## Locating the strain along [0001] under uniaxial stress at which Zn2TeSe (R3m) attains a prescribed transverse strain

This section follows a search for the strain along [0001] under uniaxial stress that gives Zn2TeSe (R3m) a transverse strain of 0.366 %, within 0.080 %, the transverse strain being calculated with CHGNet 0.3.0 in the chgnet package. It should be kept in mind that the available settings are restricted to -2, -1, +1 and +2 %, and no calculation can be performed between or beyond them.

Starting at +2 %, one obtains -0.894 %. It is known that a crystal that is stretched in one direction usually shrinks across it. With the current value too low, this fixes the side on which the search must continue, and the run with -1 % returned 0.393 %. The value is within the tolerance, so the search stops at this point.